The aim is to find the thickness of a film with (100) faces at which KCdSb (P4/nmm) has a band gap of 0.661 eV, within 0.020 eV. The band gap is calculated with r2SCAN in VASP 6.6.1. Calculations are available only at 4.8, 9.6, 14.4 and 19.2 Å.

The first run, at 4.8 Å, gives 0.903 eV. With the extreme setting already giving too high a value, only settings in one direction are left to test. Next is 14.4 Å, with a result of 0.662 eV. The result lies within the tolerance, so the search stops here.